We searched among 14 crystals that contain indium for one with a band gap of 5.7 eV, within 0.2 eV, calculating the band gap of one candidate at a time with TASK in GPAW 26.7.0. All crystal structures had been relaxed beforehand with PBEsol. Before any runs were made, the mean atomic mass of every candidate was available, and the table listed it.

```json
[
  {"candidate": "Al2InN3", "structure": "Cc", "mean atomic mass (u)": 35.1},
  {"candidate": "Al3InO6", "structure": "R32", "mean atomic mass (u)": 29.2},
  {"candidate": "Ga2InN3", "structure": "I-4m2", "mean atomic mass (u)": 49.4},
  {"candidate": "AlIn2Sb3", "structure": "P3m1", "mean atomic mass (u)": 103.7},
  {"candidate": "InP", "structure": "zinc blende", "mean atomic mass (u)": 72.9},
  {"candidate": "In2Cu2Te3S", "structure": "C2", "mean atomic mass (u)": 96.4},
  {"candidate": "KInS2", "structure": "R-3m", "mean atomic mass (u)": 54.5},
  {"candidate": "InF3", "structure": "ReO3 type", "mean atomic mass (u)": 43.0},
  {"candidate": "InN", "structure": "zinc blende", "mean atomic mass (u)": 64.4},
  {"candidate": "InSb", "structure": "zinc blende", "mean atomic mass (u)": 118.3},
  {"candidate": "GaInSb2", "structure": "P-4m2", "mean atomic mass (u)": 107.0},
  {"candidate": "GaInAsP", "structure": "Pmm2", "mean atomic mass (u)": 72.6},
  {"candidate": "InAgSe2", "structure": "I-42d", "mean atomic mass (u)": 95.2},
  {"candidate": "Al3InN4", "structure": "P3m1", "mean atomic mass (u)": 31.5}
]
```

Among crystals that contain indium, earlier results showed that the band gap was mostly smaller where the mean atomic mass was higher. The search followed this trend.

The search started with InN. Its band gap was 0.3 eV.

The last value fell short of the target, so Al3InO6, with its lower mean atomic mass of 29.2 u, was calculated next, giving 5.6 eV.

The value was close enough to 5.7 eV, and the search stopped with this crystal.